### The strain along [11-20] under uniaxial stress at which HgS (P6_3mc) reaches a target mean nearest-neighbour distance

The aim is to find the strain along [11-20] under uniaxial stress at which the mean nearest-neighbour distance of HgS (P6_3mc) reaches 2.5312 Å, to within 0.0005 Å. This is determined from calculations with Stillinger-Weber in LAMMPS. Results can only be obtained for -2, -1, 0, +1 and +2 %.

The search begins at 0 %, which gives 2.5362 Å.

At this stage the result is too high. It is known that stretching a crystal usually moves its atoms apart, so the search moved to -1 %, which gave 2.5312 Å.

The run at -1 % gives 2.5312 Å, which meets the target of 2.5312 Å. This took two runs in all.